At which pressure does ZnCd2F6 (Immm) attain a minimum direct gap of 3.291 eV, within 0.020 eV? The question was addressed by a series of PBE calculations in FLEUR MaX-R8.1. The crystal structures used here had previously been relaxed with rev-vdW-DF2. Calculations are available only at 0, 3, 6 and 12 GPa.

The first setting tested was 0 GPa, giving 3.174 eV. The first run was made at the extreme end of the available settings, and its result was too low. Only settings on one side therefore remain, and 6 GPa was taken next. It gave 3.403 eV.

A linear estimate from the last two results places the target near 3.1 GPa. The closest available setting is 3 GPa, which gave 3.294 eV. The required value of 3.291 eV is reproduced within the tolerance. No further settings were tried.